For BaSr2Nb3O9 (P4/mmm), the biaxial strain in the (110) plane was sought at which the density equalled 6.006 g/cm³ to within 0.008 g/cm³. All runs used PBEsol in Quantum ESPRESSO 7.5. The calculations could be set up at 0, +0.8, +1.6 and +2.4 % and at no other settings.

The first run, at +1.6 %, gave 6.067 g/cm³.

It was known that stretching a crystal usually lowers its density. As the current value was too high, the search moved to +2.4 %, which gave 6.011 g/cm³.

That value lay within the tolerance, and the search was closed.